Among 11 films with (001) faces that contain oxygen, I looked for one with an ionisation energy of 6.310 eV to within 0.080 eV. The calculations were done with HSE06 in the unnamed code, one candidate at a time. These values were computed on structures that had already been relaxed with PBEsol. Here is the band gap of each candidate, as known from earlier calculations:

| candidate | crystal structure | film | band gap (eV) |
|---|---|---|---|
| LaBiO4(001) | – | 10 Å, O at the surface | 1.92 |
| Ba2CuP2S2O6(001) | – | 13 Å, S at the surface | 1.35 |
| ZrTiO4(001) | P2/c | 10.2 Å | 3.89 |
| GdNbO4(001) | I4_1/a | 8.3 Å | 5.25 |
| HfVO4(001) | P2_1 | 5.0 Å | 2.05 |
| LuGaO3(001) | C2/m | 17.9 Å | 3.27 |
| La5Bi5S2O18(001) | – | 10 Å, S at the surface | 1.25 |
| Ti2SO3(001) | – | 9 Å, S at the surface | 3.17 |
| TiO2(001) | – | 9 Å, O at the surface | 4.17 |
| MgTaNbO6(001) | P-42_1m | 9.2 Å | 3.31 |
| La5Bi5Se2O18(001) | – | 10 Å, Se at the surface | 0.94 |

The choice was guided by earlier results for films with (001) faces that contain oxygen, where those with a larger band gap mostly had a higher ionisation energy.

The first candidate was Ba2CuP2S2O6(001), with an ionisation energy of 7.154 eV.

The value is too high, so the next choice was La5Bi5Se2O18(001), whose band gap is smaller at 0.94 eV. It came out at 6.285 eV.

That matches the target of 6.310 eV within the tolerance, so this is the crystal I was looking for. It took two runs to find it.